The question is at which biaxial strain in the (001) plane the mean nearest-neighbour distance of In3SbAsP (Imm2) equals 2.6424 Å, to within 0.0009 Å. It is answered by PET-OMAD-S calculations carried out in UPET 0.3.1. Runs are available only at the following settings: -0.75, 0, +0.75 and +1.5 %.

Starting at -0.75 %, the result is 2.6318 Å. The current result is too low. It is known that stretching a crystal usually moves its atoms apart. Accordingly, +0.75 % is chosen next. Result: 2.6430 Å. This is within the tolerance, and the search ends.